For V2O5 (single layer), the biaxial strain in its plane is sought at which the mean nearest-neighbour distance equals 1.7163 Å to within 0.0005 Å. The mean nearest-neighbour distance is calculated with revPBE using SIESTA 5.4.2. The accessible settings are limited to -0.75, 0, +0.75 and +1.5 %, and the answer is therefore confined to these values.

The first run, at 0 %, gave 1.7092 Å. Since the value so far is too low and stretching a crystal usually moves its atoms apart, the search continued with +1.5 %. This run gave 1.7165 Å. The result agrees with the target of 1.7163 Å within the tolerance, so no further runs are needed. The search took two runs.